Looking through crystals of space group Cc for a wanted band gap

Using PBE in CP2K, calculate the band gap of 13 crystals of space group Cc one by one until one comes to 1.50 eV within 0.10 eV. Geometries: taken from a prior relaxation with PBEsol. Known mean atomic mass for all candidates:

| candidate | mean atomic mass (u) |
|---|---|
| Cd4SiS6 | 60.9 |
| SiGe5P8 | 45.6 |
| SiSnN2O | 38.2 |
| ZnSiS3 | 37.9 |
| FeNi2C | 46.3 |
| In3AsP2 | 80.2 |
| YAlGaN3 | 37.9 |
| Ga3P2N | 47.5 |
| HfSiN2O | 50.1 |
| Al3As2P | 43.6 |
| BaPI | 98.4 |
| ZrSiN2O | 32.7 |
| TiSiN2O | 24.0 |

Guide for the search: among crystals of space group Cc, the mean atomic mass and the band gap have mostly moved in opposite directions in earlier results, a higher mean atomic mass going with a smaller band gap.

The first crystal calculated is FeNi2C, giving 0.00 eV. Too low, so next a crystal with a lower mean atomic mass: TiSiN2O (mean atomic mass 24.0 u), which gives 2.46 eV. From a linear estimate the target should lie at a mean atomic mass of about 32.7 u. The nearest candidate still untried is ZrSiN2O, at 32.7 u, which gives 3.40 eV. The result for ZrSiN2O runs counter to the rule and away from the target, which shows the mean atomic mass is not all that matters. The search goes on. Going to a higher mean atomic mass because the value is too high: SiGe5P8, mean atomic mass 45.6 u, result 0.22 eV. Linear estimate from the last two results: target near a mean atomic mass of 40.4 u. Closest remaining candidate is SiSnN2O (38.2 u). Result: 2.49 eV. The last two results, joined by a straight line, meet the target at a mean atomic mass of about 41.4 u. Of the remaining crystals, Al3As2P (43.6 u) is closest. It gives 1.50 eV. This is the crystal sought (target 1.50 eV). Search stopped after six runs.